Target: a Debye temperature of 307.39 K, within 7.00 K. Candidates: 10 crystals that contain ruthenium. Method: PET-OMat-S in UPET, one calculation at a time. The table lists the volume per atom of each candidate. The values come from earlier calculations.

```
candidate,volume per atom (Å³)
NiRu2 (P-62m),12.88
Ru5Mo3 (R32),14.76
NiAgRu2 (R-3m),14.01
ZnRu3N (Pm-3m),12.82
RuGe (CsCl type),13.98
CoPtRuSi6 (P3m1),14.76
Sr3Ru2S7 (C2/m),21.93
VRuSi (P-62m),13.67
Al3PtRu2 (Cmmm),13.77
Fe2RuSn3 (Imma),18.69
```

Earlier data on crystals that contain ruthenium help here. Those with a larger volume per atom tend to have a lower Debye temperature. So the volume per atom points to the next candidate. Start with NiRu2. Result: 458.71 K. Too high. Next comes a crystal with a larger volume per atom, Fe2RuSn3 (18.69 Å³). Result: 309.13 K. The result is within the tolerance. The search ends with this crystal.